## Search for the strain along [110] under uniaxial stress that gives GeS2 (I-42d) a target volume per atom

The question is at which strain along [110] under uniaxial stress the volume per atom of GeS2 (I-42d) reaches 25.598 Å³, within 0.030 Å³. Calculations with PBE in VASP 6.6.1 answer it. No runs can be made at settings other than 0, +1, +2 and +3 %.

The first run is made at 0 %. It gives 25.374 Å³. The current value is too low. It is known that stretching a crystal usually gives it more volume. The next setting is chosen on that basis. The run uses +2 %. It gives 25.659 Å³. One result is above the target and one below, at 0 % and +2 %. The next setting, +1 %, lies between them. It gives 25.523 Å³. The search ends without a match. The target, 25.598 Å³, falls between the results for +1 % and +2 %. These two settings are adjacent. Neither lies within the tolerance. The best result is 25.659 Å³, obtained with +2 %. Interpolating linearly gives about +1.6 %.